Which of the crystals of two elements has the wanted density

Among 15 crystals of two elements, one with a density of 8.358 g/cm³ is sought, within 0.500 g/cm³. The density comes from r2SCAN runs in VASP, one candidate after the other. For every candidate the mean atomic mass is known in advance:

| candidate | structure | mean atomic mass (u) |
|---|---|---|
| NiRu2 | Immm | 86.94 |
| Si2Pb | P3m1 | 87.79 |
| LaBi | rock salt | 173.94 |
| ZrPd3 | Cu3Au type | 102.62 |
| Ag4Pt | Im-3m | 125.31 |
| In2O3 | C2/m | 55.53 |
| NbGa2 | P6/mmm | 77.45 |
| Na2S | antifluorite | 26.01 |
| CaP6 | Pm-3m | 32.27 |
| TiNi2 | cubic Laves | 55.08 |
| BCl3 | P6_3/m | 29.29 |
| TaW6 | R-3 | 183.43 |
| FePt | P4/mmm | 125.46 |
| B2S3 | P3_121 | 23.56 |
| TaNi3 | Fm-3m | 89.26 |

Earlier results for crystals of two elements suggest that a higher mean atomic mass usually comes with a higher density. The search uses this. Starting with TaW6 gives 18.800 g/cm³. The last result is too high. A lower mean atomic mass points to NiRu2 (86.94 u), which gives 11.451 g/cm³. By a straight line through the two latest results, the target lies near a mean atomic mass of 46.33 u. TiNi2, at 55.08 u, is nearest and gives 7.473 g/cm³. Linear estimate: a mean atomic mass of about 62.17 u. Nearest remaining candidate: In2O3, at 55.53 u. Result: 6.949 g/cm³. Contrary to the guide, In2O3 moves the result away from the target. Other factors besides the mean atomic mass matter here. The search continues. Since the value is too low, NbGa2 is tried next for its higher mean atomic mass of 77.45 u. It gives 8.079 g/cm³. That matches 8.358 g/cm³ within the tolerance. The search stops after five runs.